Which of these 9 crystals of space group I-42m has a mean nearest-neighbour distance of 2.425 Å, to within 0.010 Å? We find out by calculating candidates one after another with PET-OMat-S+D3(BJ) in UPET. We already have the mean atomic mass for all candidates, as shown in the table.

```
candidate,mean atomic mass (u)
CaZn3O4,38
ZnCu2GeTe4,97
CdCu2SnSe4,84
CdCu2SiTe4,97
Ge3SnS8,49
Cu2HgSiTe4,108
Cd4TeSeS2,90
Cu2ZnSnSe4,78
MgCu2GeTe4,92
```

Earlier results for crystals of space group I-42m show that a higher mean atomic mass mostly goes with a larger mean nearest-neighbour distance. We use that to guide the choice. Starting with Ge3SnS8, we get a mean nearest-neighbour distance of 2.263 Å. We fell short, so the next pick has a higher mean atomic mass. That is Cu2ZnSnSe4, with 78 u, giving 2.427 Å. This is the crystal we were looking for, so the search stops after two runs.